## Screening of crystals that contain indium for volume per atom

Which of 10 crystals that contain indium has a volume per atom of 24.0 Å³, within 0.7 Å³? The volume per atom is calculated for one candidate at a time with SevenNet-l3i5 in SevenNet.

The mean atomic mass of each candidate is already known:

| candidate | structure | mean atomic mass (u) |
|---|---|---|
| Ga2InBi3 | P3m1 | 146.87 |
| AlInCu2O4 | P2/m | 41.61 |
| InCuPd2 | Heusler | 97.80 |
| In4Si2GeSnO14 | Cm | 42.31 |
| ScInO3 | R3c | 41.55 |
| In8SbN7 | Cm | 71.15 |
| Nb6InPt | Pm-3 | 108.42 |
| Al2GaInP4 | P3m1 | 45.30 |
| ZnIn2SiO6 | R-3 | 41.91 |
| LaIn2 | Imma | 122.85 |

For crystals that contain indium, earlier results indicate that the volume per atom mostly rises with the mean atomic mass: a higher mean atomic mass usually means a larger volume per atom. This informs the selection.

Nb6InPt is taken first and gives 18.2 Å³. Too low, so the search turns to a higher mean atomic mass, choosing Ga2InBi3 (146.87 u), which gives 35.6 Å³. The last two results, joined by a straight line, point to a mean atomic mass near 121.24 u. Among those left, LaIn2 at 122.85 u is closest, and it gives 28.5 Å³. The results so far and the search rule place the sought crystal at a mean atomic mass between 108.42 u and 122.85 u, but none of the remaining candidates falls in this range. The closest result, 28.5 Å³, was obtained for LaIn2.